The target is a lattice parameter a of 5.5376 Å for NaH (rock salt), with a tolerance of 0.0600 Å. The share of Na replaced by Rb is varied, and each setting is calculated with PBE in Quantum ESPRESSO 7.5. Only the values 0, 25, 50, 75 and 100 % can be sampled in the calculations.

The first run, at 25 %, gives 5.2658 Å. The value is too low. A second run, at 0 %, is needed to see which way to go. It gives 4.8340 Å. A linear estimate from the last two runs puts the target near 41 %. The closest setting is 50 %. It gives 5.5741 Å. The result is within the tolerance, so the search stops. In total we made three runs.

For reference, every run is listed below in the order it was made.

```
share replaced (%)	a (Å)
25	5.2658
0	4.8340
50	5.5741
```